This search looks for the strain along [001] under uniaxial stress that brings the Fermi velocity of SrCuO2 (P4/mmm) to 6.937 ×10⁵ m/s, to within 0.006 ×10⁵ m/s, using optB88-vdW in CP2K. The structures themselves were not optimized in this step but had already been relaxed with r2SCAN. Because runs can only be performed at -1.5, -0.75, 0, +0.75 and +1.5 %, the question comes down to choosing among these settings.

The first run, at 0 %, gives 6.911 ×10⁵ m/s. That is too low, but a single run does not reveal which way to go, so a second run follows at -1.5 %. It gives 6.851 ×10⁵ m/s. A straight line through the last two runs reaches the target at about +0.65 %. The nearest available setting is +0.75 %, which gives 6.938 ×10⁵ m/s. This is within the tolerance of the target value, so no further runs are needed.

The table below lists every run described above, in the order in which it was carried out.

```
strain (%),mean Fermi velocity (×10⁵ m/s)
0,6.911
-1.5,6.851
0.75,6.938
```